Which of 8 crystals that contain nitrogen has a shear modulus of 36.7 GPa, within 4.0 GPa? This is answered by calculating the shear modulus of one candidate at a time, with PET-MAD-S 1.6 in UPET 0.3.1.

Previous calculations provide the formation energy of each candidate. They are summarised in the table below.

| candidate | formation energy (eV/atom) |
|---|---|
| Ta2Nb2CN3 (P3m1) | -1.03 |
| YScIn2N4 (P3m1) | -0.98 |
| GaIn2As2N (I-4m2) | -0.18 |
| Sc2AlInN4 (Imma) | -1.36 |
| Hf2Nb2CN3 (R-3m) | -1.39 |
| Al2GaIn2N5 (Cm) | -0.79 |
| Mg2SiSnN4 (I-4) | -0.91 |
| AlGa5As3P2N (Cm) | -0.43 |

Within crystals that contain nitrogen, previous results show an opposite trend between the two properties: as the formation energy increases, the shear modulus mostly decreases. The next candidate is chosen with this in mind.

The search begins with Sc2AlInN4, which gives 143.8 GPa.

That is above the target. The next candidate therefore has a higher formation energy: AlGa5As3P2N, at -0.43 eV/atom, which gives 50.2 GPa.

A linear estimate from the last two results places the target near a formation energy of -0.30 eV/atom. The closest remaining candidate is GaIn2As2N, at -0.18 eV/atom. It gives 37.2 GPa.

The search stops here, since this crystal is the one that was looked for.